Task: find the share of As replaced by P that gave GaAs (zinc blende) a volume per atom of 23.326 Å³, to within 0.200 Å³. The calculations were done with PBE+D3 in SIESTA. Only 0, 25, 50, 75 and 100 % were open to calculation, so the answer had to be chosen from among these values.

Starting at 75 %, we found 21.500 Å³. The value was too low. Since one run could not tell us the direction, we tried 50 % next and obtained 22.178 Å³. From the last two runs, a linear estimate put the target at about 8 %. The nearest setting we could use was 0 %. It gave 23.643 Å³. The target lay between the results at 0 % and 50 %, so the next run was made at 25 %, between the two. It gave 22.880 Å³. No setting met the target. The results for 0 % and 25 %, two neighbouring settings, bracketed 23.326 Å³, but both lay outside the tolerance. The nearest was 0 % at 23.643 Å³, and linear interpolation between them put the target at roughly 10 %.